# Adjusting the density of ZnO (wurtzite) by share of Zn replaced by Mg

This section follows a search for the share of Zn replaced by Mg at which the density of ZnO (wurtzite) equals 5.014 g/cm³ within 0.100 g/cm³, using MACE-MPA-0 in MACE 0.3.16. Runs exist for 0, 16.7, 66.7, 83.3 and 100 % and for no other settings, so the question has to be answered on this grid.

Our first run is at 100 %. It gives 2.763 g/cm³. Since the first run, made at the end of the range, gave a value that was too low, every setting that could raise it lies on the same side. We take 66.7 % next and find 3.676 g/cm³. A straight line through the last two runs reaches the target at about 18 %. The nearest setting available is 16.7 %, which gives 5.006 g/cm³. This agrees with the target within the tolerance, which concludes the search.